The aim is to identify the biaxial strain in the (100) plane for which the maximum zone-centre phonon frequency without LO shift of Cd2SnO4 (Pbam) equals 622.2 cm⁻¹ to within 0.6 cm⁻¹. This is addressed by calculations with the unnamed plane-wave code at the HSE06 level. The set of settings for which runs are possible is limited to -2.4, -1.2, 0, +1.2 and +2.4 %.

The search is started at 0 %, which yields 624.1 cm⁻¹. With the value too high and the direction of change not yet known, a second setting, +1.2 %, is tried. This gives 622.0 cm⁻¹.

This is within the tolerance of the target, 622.2 cm⁻¹, and the search was ended after two runs. Interpolating between the results, a value of exactly 622.2 cm⁻¹ corresponds to a setting of approximately +1.09 %.